This search looks for the pressure at which the density of TaNbC2 (R-3m) equals 11.329 g/cm³, with a tolerance of 0.010 g/cm³. The calculations are done with AM05 in VASP. Calculations are available only at 0, 1.5, 3 and 6 GPa.

Run one is made at 0 GPa and gives 11.223 g/cm³. It is established that pressure raises the density. With the value so far too low, the search continues at 3 GPa. The result is 11.322 g/cm³. This meets the tolerance. The search is complete.